Candidate by candidate, r2SCAN calculations in VASP test 8 crystals of three elements for a Debye temperature within 8.00 K of 377.16 K.

The following table collects the volume per atom of each candidate, as known from earlier calculations.

```
candidate         structure  volume per atom (Å³)
Al2NiRu             Heusler                  12.5
BeCu3S4               P-43m                  16.5
ThRu2Ge2             I4/mmm                  18.2
ZrHf3N4               Pm-3m                  11.6
CsMgF3     cubic perovskite                  14.7
Sc3InC                Pm-3m                  18.8
CsPbI3                 Cmcm                  47.0
YGaN2                  P3m1                  14.8
```

In earlier results for crystals of three elements, candidates whose volume per atom is larger mostly have a Debye temperature that is lower. This guides which one the search tries.

The first candidate is ThRu2Ge2, and its Debye temperature comes out at 343.01 K. Too low. We turn to CsMgF3, whose volume per atom is smaller at 14.7 Å³, and obtain 405.59 K. A linear estimate from the last two results points to a volume per atom near 16.3 Å³. The closest candidate left is BeCu3S4, at 16.5 Å³, which yields 372.65 K. This crystal fits the target, and the search finishes after three runs.